Calculations with PET-MAD-S 1.6+D3(BJ), run in UPET 0.3.1, are used to find the strain along [010] under uniaxial stress that gives Br2Cl3F3 (Cm) a density of 3.32 g/cm³ within 0.01 g/cm³. Calculations are possible at -3.6, -2.4, -1.2 and 0 % and at no other settings.

The first run, at 0 %, gives 3.21 g/cm³. It is known that stretching a crystal usually lowers its density. With the current value too low, this points to −1.2 % as the next setting, which gives 3.25 g/cm³.

A straight line through the last two runs reaches the target at about −3.3 %. The nearest setting available is −3.6 %, which gives 3.32 g/cm³. This agrees with the target of 3.32 g/cm³ within the tolerance. The search stops.